This section describes a search among 14 crystals of four elements for a mean nearest-neighbour distance of 1.93 Å, within a tolerance of 0.03 Å. Each candidate was calculated in turn with PBEsol as implemented in Quantum ESPRESSO. The following table gives the known mean atomic mass of each candidate.

```
candidate	structure	mean atomic mass (u)
TaWMo3N5	P3m1	72.27
Hg2PdPt3Te6	P-3m1	154.87
Al3Ga3In2N8	Pm	39.49
NaBiTeSe	R3m	109.64
Sc2Al3GaN6	Cm	27.05
Ca2ScTaO6	Fm-3m	40.21
HfTi2WO8	Imm2	48.84
Na2NbAsO6	R32	30.98
ZnAlGaO4	I-4	32.30
Al2In5SbAs6	Imm2	85.67
ZrNb4C2N3	R3m	52.89
Ta2Nb2CN2	I-4m2	83.96
Al6Co2NiRu3	P-3m1	53.47
InBAsP	R3m	57.88
```

For crystals of four elements, earlier results indicate that the mean nearest-neighbour distance is mostly larger where the mean atomic mass is higher. The choice of candidates follows this trend.

Starting with ZnAlGaO4, we obtain a mean nearest-neighbour distance of 1.82 Å. This is too low, so the next candidate should have a higher mean atomic mass. We chose Ca2ScTaO6, with a mean atomic mass of 40.21 u, which gives 2.14 Å. Too high a value calls for a lower mean atomic mass. The next candidate is Al3Ga3In2N8, at 39.49 u, and it gives 1.94 Å. With this result, the crystal is identified after three runs.